Sought is a crystal among 9 point defects in crystals that contain nitrogen whose defect formation energy lies within 0.20 eV of 8.42 eV. Calculations use PET-OMat-S in UPET, one candidate after another. From earlier calculations, the candidates have the outward shifts of the neighbours shown in the table.

| candidate | crystal structure | defect | mean outward shift of neighbours (Å) |
|---|---|---|---|
| Li16Nb2N8O | R-3 | N vacancy (site 1 of 2), cell of 26 atoms | 0.08 |
| ZrWN2 | P-6m2 | Zr vacancy, cell of 31 atoms | −0.10 |
| HfWCN | P3m1 | C-on-N antisite, cell of 36 atoms | 0.00 |
| Ga2PN | P3m1 | P vacancy (site 2 of 3), cell of 35 atoms | −0.15 |
| Sc2AlInN4 | Pmm2 | In vacancy, cell of 31 atoms | 0.04 |
| Sn3N4 | P6_3/m | Sn vacancy, cell of 27 atoms | 0.14 |
| Ti2CN | R-3m | N-on-C antisite, +1.5% biaxial strain in the (0001) plane, cell of 28 atoms | 0.01 |
| TaNbVN3 | P3m1 | Nb-on-V antisite, cell of 24 atoms | 0.04 |
| Ta5MoN6 | P-31m | Ta vacancy (site 1 of 3), cell of 35 atoms | 0.04 |

For point defects in crystals that contain nitrogen, earlier results suggest that a larger outward shift of the neighbours mostly comes with a higher defect formation energy. The candidates are picked with this in mind.

For the N vacancy in Li16Nb2N8O, the first candidate, the calculation gives 3.78 eV.

Since the value is too low, the search moves to a larger outward shift of the neighbours. The choice is the Sn vacancy in Sn3N4 (0.14 Å), which gives 8.56 eV.

The search therefore ends here, after two runs, with the crystal that reaches 8.42 eV.